## Finding a target density in crystals of space group P2_1/m

We search 10 crystals of space group P2_1/m for one with a density of 3.18 g/cm³, within 0.20 g/cm³. Each candidate is calculated separately with PBE in VASP 6.6.1. We already have the mean atomic mass for each crystal, listed below.

```
candidate	mean atomic mass (u)
Al3BiO3	48.3
PtMoGe4	96.9
Sc3W	79.7
RbBr	82.7
SbP	76.4
Hf	178.5
ZrSe3	82.0
RbHO	34.2
Sn	118.7
Ti	47.9
```

Among crystals of space group P2_1/m, mean atomic mass and density mostly rise together: a higher mean atomic mass tends to mean a higher density. This guides our choice. The search begins with ZrSe3. The result is 5.18 g/cm³. This is too high, so we pick a crystal with a lower mean atomic mass: Al3BiO3, at 48.3 u. It gives 4.48 g/cm³. The value is above the target. We move to a lower mean atomic mass and try RbHO (34.2 u), which gives 3.14 g/cm³. This crystal is the one we were looking for.